I ran G0W0@PBEsol in VASP to find the biaxial strain in the (0001) plane at which SiPbC2 (P3m1) reaches a minimum direct gap of 1.11 eV. The tolerance was 0.02 eV. The crystal structures had been relaxed beforehand with PBE, a different method from the one used here. The settings available to me are -3, -2, -1 and 0 %, and nothing in between.

The first run, at 0 %, gives 1.19 eV. Since the first run already used a setting at the end of the range, there was nowhere to go but back. Its value had been too high. I moved to -2 %. That run gives 1.00 eV.

A linear estimate through the last two runs points to about -0.8 %. -1 % is the nearest setting available, and it gives 1.11 eV. That is close enough to the target of 1.11 eV, and I stopped there.